# Target distance to the site's neighbours of NiS (NiAs type) via control of share of Ni replaced by Au

Objective: find the share of Ni replaced by Au at which the distance to the site's neighbours of NiS (NiAs type) reaches 2.593 Å within 0.002 Å. Each run is a PET-OMat-S calculation in UPET 0.3.1. Runs are available only at the following settings: 0, 5.56, 8.33 and 16.67 %.

The first run is made at 5.56 % and gives 2.589 Å.

The value is too low, and the direction of change is not yet known. A second run at 8.33 % gives 2.594 Å.

The search is terminated: the tolerance is satisfied after two runs.